Which of 10 crystals of space group I4mm reaches a mean nearest-neighbour distance of 2.15 Å, to within 0.02 Å? Candidates are calculated in turn with PBE in VASP 6.6.1. The table gives the known mean atomic mass of every candidate.

| candidate | mean atomic mass (u) |
|---|---|
| HfAlFe2Sb | 88 |
| YScGaN3 | 41 |
| Ca3VSbO7 | 34 |
| FeNiPt | 103 |
| AlCoNi | 48 |
| LaIrSi3 | 83 |
| CeCu2SiGe | 74 |
| FeNi3Pt | 85 |
| Sr2ScS3F | 48 |
| NiCuRh | 75 |

Earlier results show a trend among crystals of space group I4mm: the mean atomic mass and the mean nearest-neighbour distance mostly rise together, so a higher mean atomic mass points to a larger mean nearest-neighbour distance. The candidates are chosen accordingly.

The first candidate is Ca3VSbO7, with a mean nearest-neighbour distance of 2.06 Å.

This is too low, so a crystal with a higher mean atomic mass is next: AlCoNi, with 48 u. It gives 2.46 Å.

A linear estimate from the last two results places the target near a mean atomic mass of 37 u. The closest remaining candidate is YScGaN3 (41 u), which yields 2.15 Å.

This crystal meets the target of 2.15 Å, so the search ends after three runs.